For YAgO2 (P6_3/mmc), the pressure is sought at which the change in volume per atom equals -6.1 % within a tolerance of 0.4 %. The calculations are done with r2SCAN in the unnamed code. Calculations can be carried out only at the following settings: 4, 8, 12 and 16 GPa.

The first run, at 12 GPa, gives -8.5 %. This is below the target. To learn which way to go, a second run is made at 16 GPa, which gives -10.7 %.

A straight line through the last two runs reaches the target at about 7.6 GPa. The nearest available setting is 8 GPa, which gives -6.0 %. The result agrees with the target of -6.1 % within the tolerance, so the search is complete after three runs.

All of the runs discussed above appear in the following table, in chronological order.

```
pressure (GPa)  change in volume (%)
12                              -8.5
16                             -10.7
8                               -6.0
```